**Which biaxial strain in the (001) plane gives the wanted strain normal to the plane for BaZrO3 (I4/mcm)**

For BaZrO3 (I4/mcm), I need the biaxial strain in the (001) plane that brings the strain normal to the plane to 0.256 %, within 0.060 %. The runs use MACE-MPA-0+D3(BJ) in MACE 0.3.16. Only -1, -0.5, +0.5 and +1 % can be computed, so I stay with those.

I start at +1 %. It gives -0.714 %.

Current result: too low. Because a crystal that is stretched in a plane usually gets thinner across it, the next setting is -0.5 %. It gives 0.230 %. This is close enough to 0.256 %. The search ends after two runs.